# Pressure required for a given lattice parameter c of In6Se7 (P2_1/m)

Calculations with PBEsol in VASP 6.6.1 determine which pressure brings the lattice parameter c of In6Se7 (P2_1/m) to 17.2404 Å, within 0.0100 Å. The settings at which a run can be performed are 0, 0.5, 1 and 1.5 GPa, and no intermediate values are available.

A first calculation at 0 GPa gives 17.5035 Å. With the result too high, the search turns to the side indicated by physics: pressure usually shortens the lattice parameters. Accordingly, 0.5 GPa is run next and returns 17.4044 Å. By a linear estimate through the last two points, the target lies at about 1.33 GPa. The next run uses 1.5 GPa and yields 17.2400 Å. The value is within the tolerance. The search ends.